Goal: a minimum direct gap of 4.2 eV, within 0.2 eV, among 12 crystals with the rock-salt structure. One candidate per run, calculated with TPSS in VASP.

Candidates and their known mean atomic mass:

| candidate | mean atomic mass (u) |
|---|---|
| CaO | 28 |
| MgO | 20 |
| AlN | 20 |
| ZnO | 41 |
| KI | 83 |
| PbS | 120 |
| PbTe | 167 |
| PbSe | 143 |
| NaI | 75 |
| YbSe | 126 |
| SrS | 60 |
| BaSe | 108 |

Earlier results for crystals with the rock-salt structure indicate that those with a higher mean atomic mass mostly have a smaller minimum direct gap, and the search uses this.

First, PbS is calculated. Its minimum direct gap is 0.5 eV. The result lies below the target, so the search moves to a lower mean atomic mass. MgO, at 20 u, gives 4.7 eV. From a straight line through the last two runs, the target lies near a mean atomic mass of 32 u. CaO (28 u) is nearest among the rest and gives 4.1 eV. With this crystal the target 4.2 eV is met, and the search ends after three runs.